Finding the biaxial strain in the (0001) plane that gives MgSiN2 (P3m1) its desired minimum direct gap

At which biaxial strain in the (0001) plane does the minimum direct gap of MgSiN2 (P3m1) reach 1.336 eV, within 0.008 eV? Calculations with PBE in Elk 10.4.9 are used to answer this question. Calculations are available only at the following settings: 0, +0.5, +1 and +1.5 %.

An initial run is made at 0 %, and it gives 1.492 eV. Since the first run already used an extreme setting and its result came out too high, there was no choice about the direction of the next step. That step was +1 %, with a result of 1.391 eV. Drawing a straight line through the last two points places the target near +1.54 %. The run is made at +1.5 %, the nearest possible setting, and returns 1.338 eV. The result falls within the tolerance, which concludes the search.

For reference, all of the runs discussed so far are collected in the following table, in the sequence in which they were made.

| strain (%) | minimum direct gap (eV) |
|---|---|
| 0 | 1.492 |
| 1 | 1.391 |
| 1.5 | 1.338 |